Calculations with PBEsol, run in VASP, are used here to find the share of Sr replaced by Mg that brings the Poisson's ratio of SrO (rock salt) to 0.2321 within 0.0010. Runs are possible at 0, 25, 50 and 75 %, and at no other settings.

The search opens at 75 %, with a result of 0.2179. A shortfall at the very edge of the range tells us where not to look. The search therefore continues on the one remaining side with 50 %, which returns 0.2297. That was a move in the right direction, only too short. A run further on, at 25 %, yields 0.2349. The two neighbouring settings 25 % and 50 % straddle the target of 0.2321, but neither result is close enough to count. The smaller miss belongs to 50 %, with 0.2297. Joining the two results with a straight line puts the target at about 38 %.